Which biaxial strain in the (110) plane gives Ge3Pb (P-4m2) a mean nearest-neighbour distance of 2.5643 Å? A deviation of up to 0.0009 Å is accepted. The mean nearest-neighbour distance is calculated with r2SCAN in VASP 6.6.1. Calculations can be done for -1, -0.5, 0, +0.5 and +1 % and for no other setting.

A first calculation at 0 % gives 2.5598 Å. The result is too low, and stretching a crystal usually moves its atoms apart. So +0.5 % is the next setting. It yields 2.5645 Å.

The target is 2.5643 Å, and this result lies within the tolerance. We stop here. Between the runs, interpolation gives about +0.479 % for exactly 2.5643 Å.